The objective is a density of 10.05 g/cm³ for WSi2 (I4/mmm), to within 0.02 g/cm³, by adjusting the pressure. Each run is a PBEsol calculation in VASP. Only the following settings can be evaluated: 0, 2.5, 5 and 10 GPa.

A first calculation at 0 GPa yields 9.93 g/cm³. With the result too low, the next setting is chosen on the side indicated by physics: pressure raises the density. The run at 5 GPa returns 10.14 g/cm³. Drawing a straight line through the two most recent results gives an estimate of about 2.9 GPa. At 2.5 GPa, the nearest setting available, the value is 10.04 g/cm³. The result is close enough to the target, and the search stops after three runs.